The question was at which strain along a shortest lattice vector under uniaxial stress the ionisation energy of GeSnSeS (single layer) would reach 4.87 eV, within 0.01 eV. Calculations with HSE06@PBE in GPAW were used to answer it. Relaxation of the crystal structures had been carried out earlier, with PBEsol. Only the settings -1, 0, +1 and +2 % were open to calculation.

The search began at 0 %, where the value came out at 4.80 eV.

As the result lay below the target and the direction was not yet known, a second run was made at +2 %. This gave 4.95 eV.

The last two runs, joined by a straight line, pointed to about +0.9 %. The next run was therefore made at +1 %, the nearest setting available, and gave 4.87 eV.

This result met the target of 4.87 eV within the tolerance, which ended the search after three runs.

The following table gathers all the runs in the order in which they were made.

| strain (%) | ionisation energy (eV) |
|---|---|
| 0 | 4.80 |
| 2 | 4.95 |
| 1 | 4.87 |